# Screening sheets that contain tellurium for a wanted effective electron mass

Among 10 sheets that contain tellurium, we search for one with an effective electron mass of 0.43 mₑ within 0.02 mₑ, calculating each candidate separately with rev-vdW-DF2 in VASP 6.6.1. The minimum direct gap of each candidate is known from earlier calculations and is listed in the table below.

```
candidate             form  minimum direct gap (eV)
GaSb3Te2SeS3  single layer                     0.58
CdPTe3        single layer                     0.71
WMoTeSe3          2 layers                     1.20
GeBi2Te4          2 layers                     0.61
CdMoTeO6      single layer                     3.27
ZnBi2Te4      single layer                     1.00
BiTeCl        single layer                     1.78
WTe2              4 layers                     1.03
In6TeSe2S3    single layer                     1.26
SnPbTe2           2 layers                     0.67
```

The next candidate was chosen using a trend from earlier results for sheets that contain tellurium: a larger minimum direct gap mostly goes with a larger effective electron mass. The first candidate is GaSb3Te2SeS3, and its effective electron mass comes out as 0.21 mₑ. Too low, so a crystal with a larger minimum direct gap is tried: WMoTeSe3, at 1.20 eV, which gives 0.53 mₑ. The last two results give a linear estimate of about 1.01 eV for the minimum direct gap. Among the candidates left, ZnBi2Te4 is closest with 1.00 eV, and its result is 0.22 mₑ. A straight line through the last two results puts the target at a minimum direct gap of about 1.14 eV. Of the remaining candidates, WTe2 comes nearest (1.03 eV), and it gives 0.44 mₑ. The result matches the target of 0.43 mₑ within the tolerance, so this crystal is the one sought.